This search runs through 14 crystals of space group P-4m2 one by one. It stops at a mean nearest-neighbour distance of 2.5545 Å, within 0.0400 Å. All calculations use PET-OMat-S in UPET.

Below, each candidate appears with its known mean atomic mass.

```
candidate     mean atomic mass (u)
MnFeNi3Cu3                    59.7
Hf4TiWSi2O16                  52.4
Sc2Co3Ru3C2                   59.4
MgHgTe2                      120.0
Si11Sn                        35.6
Cd2SeS                        84.0
LiAgPbN2                      70.0
KCrCuN2                       36.5
Hf2CoPt3Si4                  111.3
TiAl2Co2W                     67.3
Hf2AlAsTe2                   119.0
Zr2GeSnO8                     41.8
GaAlN2                        31.2
Sr3Hf3Al2C2                   87.6
```

The choice is guided by earlier results for crystals of space group P-4m2. There, a higher mean atomic mass usually means a larger mean nearest-neighbour distance.

The first candidate is Zr2GeSnO8. Its mean nearest-neighbour distance comes out at 2.0106 Å. The value lies below the target. A candidate with a higher mean atomic mass is needed. Sr3Hf3Al2C2, at 87.6 u, gives 2.5538 Å. This crystal meets the target of 2.5545 Å. The search stops.